Here the biaxial strain in its plane serves as the setting to be tuned. The goal is a band gap of 1.62 eV for W2MoSe2S4 (single layer), within 0.04 eV, as calculated with GFN1-xTB in tblite 0.8.0. The search is restricted to 0, +1, +2 and +4 %, since runs are possible at these settings alone.

The search begins at +4 %, which gives 1.07 eV. The first run was made at an extreme setting. Its result was too low. This left only the settings on one side as candidates. The next choice was +2 %, which gave 1.44 eV.

The last two runs suggest, by a linear estimate, a setting of about +1.0 %. The closest available one is +1 %. It gives 1.64 eV. This result lies within the tolerance, so the search ends here.

The complete set of runs is given below in the order of execution.

| strain (%) | band gap (eV) |
|---|---|
| 4 | 1.07 |
| 2 | 1.44 |
| 1 | 1.64 |